The biaxial strain in the (001) plane is varied until the mean nearest-neighbour distance of GdGa3O6 (Cm) equals 1.914 Å to within 0.001 Å. Each run is a calculation with MACE-MPA-0+D3(BJ) in MACE. Runs can be carried out at 0, +1.2, +2.4 and +3.6 % only.

An initial calculation at 0 % yields 1.910 Å. The present value is too low. As stretching a crystal usually moves its atoms apart, the appropriate next setting is +1.2 %. The calculation at this setting gives 1.915 Å. This is sufficiently close to 1.914 Å, and the search concludes at this point. Interpolation between the calculated points places the exact value of 1.914 Å at approximately +0.96 %.